# Finding the pressure that gives NiSb (NiAs type) a chosen density

Here the density of NiSb (NiAs type) should come out at 9.78 g/cm³, within 0.06 g/cm³. The unknown is the pressure. We search for it with PET-OMat-S runs in UPET 0.3.1. Only a fixed set of settings is allowed: 0, 5, 10, 15 and 20 GPa.

We start at 0 GPa. The result is 8.57 g/cm³. So far the value is too low. Since pressure raises the density, the search moves to 5 GPa. The result is 8.93 g/cm³. On a straight line through the last two results, the target lies at about 16.8 GPa. At 15 GPa, the nearest available setting, we get 9.50 g/cm³. Fit a straight line to the last two points. It meets the target at about 19.9 GPa. So the next run is at 20 GPa, the nearest setting, and gives 9.75 g/cm³. This meets the target of 9.78 g/cm³. We stop here.